## In6Se7 (P2_1/m): setting the mean nearest-neighbour distance by means of pressure

The pressure is varied until the mean nearest-neighbour distance of In6Se7 (P2_1/m) equals 2.7135 Å to within 0.0006 Å. Each run is a calculation with PBEsol in VASP 6.6.1. The set of admissible settings is restricted to 0, 0.5, 1 and 1.5 GPa.

An initial calculation at 0 GPa yields 2.7210 Å. At this stage the result is too high. It is known that pressure usually brings the atoms closer together. The search therefore moves to 0.5 GPa, where the calculated value is 2.7169 Å. Fitting a straight line to the two most recent runs gives an estimate of about 0.91 GPa. The nearest setting that can be used is 1 GPa, where the result is 2.7132 Å. At 1 GPa, the value of 2.7132 Å is sufficiently close to 2.7135 Å. In total, three runs were needed.

For reference, all runs described above are summarised below in chronological order.

```
pressure (GPa)	mean nearest-neighbour distance (Å)
0	2.7210
0.5	2.7169
1	2.7132
```